## Target mean nearest-neighbour distance for Al2In3As5 (Imm2): search over share of As replaced by P

The aim is to find the share of As replaced by P at which the mean nearest-neighbour distance of Al2In3As5 (Imm2) reaches 2.55 Å, within 0.01 Å. This is determined by calculations with SevenNet-0 in SevenNet 0.13.0. Calculations are available only at the following settings: 0, 20, 60, 80 and 100 %.

The search starts at 100 %, with a result of 2.45 Å. The first run used the extreme setting at one end of the available range, and its value was already too low. Only settings on one side of it could therefore raise the value, and the next run used 60 %, which gave 2.48 Å. Moving further in the same direction, the next run at 0 % gives 2.55 Å, since the last step was not sufficient. The result agrees with the target of 2.55 Å within the tolerance, so no further runs were made.